Finding a crystal with a target minimum direct gap among films that contain oxygen

Candidate by candidate, revPBE calculations in SIESTA test 10 films that contain oxygen for a minimum direct gap within 0.07 eV of 1.36 eV.

The following table collects the mean nearest-neighbour distance of each candidate, as known from earlier calculations.

```
candidate      crystal structure                    film  mean nearest-neighbour distance (Å)
Ag6SeO2(111)                   –  8 Å, Se at the surface                                2.185
YTaO4(100)                 I-4m2                   6.0 Å                                1.989
HfGeO4(10-10)             P6_3mc                   5.2 Å                                1.809
TiO2(010)                   Pnma                   5.6 Å                                1.828
Ta2O5(010)                  Pmmn                  19.7 Å                                1.917
Nb2O5(100)                  C2/m                  12.9 Å                                1.873
HfO2(001)                 rutile                   4.8 Å                                2.011
NaBiO2(001)                 C2/c                   7.2 Å                                2.281
In2O3(0001)                 R-3c                   9.8 Å                                2.134
Ag6SO2(111)                    –   8 Å, S at the surface                                2.168
```

Earlier results for films that contain oxygen show that those with a larger mean nearest-neighbour distance mostly have a smaller minimum direct gap. This trend guides the choice of candidates. First up is Ta2O5(010), yielding 1.91 eV. To bring the value down, we try HfO2(001), with a mean nearest-neighbour distance of 2.011 Å, which is larger. It returns 2.78 eV. Here the rule of thumb fails: HfO2(001) lands further from the target, and the mean nearest-neighbour distance proves only a rough guide. The search continues. Since the value lies above the target, we choose Ag6SeO2(111) for its larger mean nearest-neighbour distance, 2.185 Å. Its result is 0.88 eV. A linear estimate places the target at a mean nearest-neighbour distance of about 2.141 Å. The candidate nearest to that is In2O3(0001), at 2.134 Å, and it gives 1.35 eV. With that, the search finds its crystal and ends.